In this example we want to find the biaxial strain in the (001) plane at which the density of InCuTe2 (I-42d) comes to 5.99 g/cm³, within 0.01 g/cm³. We answer this with calculations using PBEsol in VASP. Only -2, -1, 0, +1 and +2 % are available as settings for the runs, and any answer must be chosen from among them.

The first run is made at 0 % and gives a value of 6.08 g/cm³. Since the result so far is too high and since stretching a crystal usually lowers its density, the sensible next step is +2 %. Running it gives 5.99 g/cm³. The result lies within the tolerance, which means the search is finished. Reaching 5.99 g/cm³ took two runs.